This memo sets out a search for the pressure giving ZnTe (zinc blende) a volume per atom of 27.402 Å³ within 0.050 Å³, using PBEsol calculations in Quantum ESPRESSO. For this study, calculations are possible at 0, 0.5, 1, 1.5 and 2 GPa and at no other setting.

At 0 GPa the result is 27.880 Å³.

Because pressure lowers the volume per atom, a value that is too high points towards 0.5 GPa. That setting is run next and yields 27.638 Å³.

A straight line through the last two runs reaches the target at about 0.99 GPa. The nearest available setting is 1 GPa, which gives 27.396 Å³.

This is within tolerance of the target, so the search ends after three runs.